Here we have 11 films with (010) faces, and we want the one whose ionisation energy is 4.75 eV, give or take 0.07 eV. The ionisation energy of each candidate gets calculated with LDA in GPAW 26.7.0, one after the other. Just so it's clear where the structures come from, they had been relaxed with r2SCAN beforehand, not with the method used for these values.

So we start from what earlier calculations give for the band gap of each candidate:

```
candidate        crystal structure             film  band gap (eV)
PbF2(010)                     Pnma            7.7 Å           4.30
Ga3AlN4(010)                    Cm            4.7 Å           1.42
SnSiO4(010)                   Cmmm           12.9 Å           1.48
Al2Ga2AsP3(010)                 Cm            9.8 Å           0.91
Bi2O3(010)                  P2_1/c            8.1 Å           2.44
Ge2Sb2Te5(010)                  Cm           12.0 Å           0.50
Al2Se3(010)                     Cc           13.4 Å           1.78
SrSO3(010)                  P2_1/m            7.9 Å           3.78
AlB3P2N2(010)                   Cm            7.6 Å           0.75
SiGe(010)                       Cm  5.9 Å, H-capped           1.43
BaAg2SnS4(010)                I222            7.1 Å           1.60
```

We can lean on earlier results here. For films with (010) faces, a larger band gap mostly comes with a higher ionisation energy. The first candidate is SrSO3(010), and it gives 5.90 eV. The result exceeds the target, and the search turns to a smaller band gap. The choice is Bi2O3(010), at 2.44 eV, which yields 5.05 eV. If the change between the last two results were linear, the target would sit at a band gap of about 1.97 eV. Among those left, Al2Se3(010) is closest at 1.78 eV. It gives 6.22 eV. That didn't go as expected. With Al2Se3(010) we landed further from the target, so clearly the band gap isn't all that matters. Being too high, the value points to a smaller band gap. Accordingly, Ge2Sb2Te5(010) (0.50 eV) is calculated next, giving 4.82 eV. So the search is over, since this crystal is the one being looked for.